Search over the pressure for Si3Ge4Sn2C (R3m), target lattice parameter c 48.7022 Å, tolerance 0.0300 Å. Method PET-OMAD-S, program UPET. The calculations can be done at 0, 2, 4 and 6 GPa and at no other settings.

The first calculation, at 0 GPa, yields 49.2140 Å.

So far the value is too high. The next run uses 4 GPa, chosen because pressure usually shortens the lattice parameters. It gives 48.7132 Å.

The target was 48.7022 Å, and this result is within tolerance. Done.